This section determines the biaxial strain in the (001) plane at which AlInP2 (P-4m2) has a volume per atom of 24.14 Å³, to within 0.02 Å³, using GFN1-xTB calculations in tblite. Only a fixed set of settings could be run, namely -1, 0, +1 and +2 %.

The first run, at 0 %, gave 23.83 Å³. The last result was too low, and because stretching a crystal usually gives it more volume, the following run used +1 %. It returned 24.00 Å³.

A linear estimate from the last two results puts the target near +1.8 %. I used the closest available setting, +2 %, which gave 24.15 Å³. This is within the tolerance, so the search ended there after three runs.